### Finding the strain along [010] under uniaxial stress that gives GaInTeSe (Fmmm) a chosen volume per atom

For GaInTeSe (Fmmm), we search for the strain along [010] under uniaxial stress that gives a volume per atom of 26.979 Å³ within 0.020 Å³. The calculations use PET-OMAD-S in UPET. Only the settings -0.75, 0, +0.75 and +1.5 % are open to calculation.

The first run, at 0 %, gives 26.730 Å³. The value so far is too low. Since stretching a crystal usually gives it more volume, the next run moves to +0.75 %, which gives 26.863 Å³. A straight line through the two latest results crosses the target near +1.40 %. We therefore calculate at +1.5 %, the nearest setting, and get 26.983 Å³. With this value inside the tolerance, no further run is needed.

For reference, the table below collects every run from the preceding paragraphs in chronological order.

```json
[
  {"strain (%)": 0, "volume per atom (Å³)": 26.730},
  {"strain (%)": 0.75, "volume per atom (Å³)": 26.863},
  {"strain (%)": 1.5, "volume per atom (Å³)": 26.983}
]
```